**The band gap of Ga2TeSe (P6_3mc) as a function of biaxial strain in the (0001) plane**

At which biaxial strain in the (0001) plane does the band gap of Ga2TeSe (P6_3mc) come to 0.60 eV, to within 0.02 eV? This question is addressed through PBEsol+D3(BJ) calculations carried out in GPAW 26.7.0. Structural relaxation had been carried out in advance with PBE+D3(BJ), and the resulting geometries were used as given. Runs are possible at -3, -1.5, 0 and +1.5 % and at no other settings.

The initial run was made at −1.5 % and produced 0.49 eV. As the value is too low and the direction of the dependence is not yet known, a second run followed at 0 %, with the result 0.25 eV.

The last step went in the wrong direction, so the next run was made on the other side, at −3 %. It gave 0.61 eV. This lies within the tolerance of the target, and the search is concluded after three runs.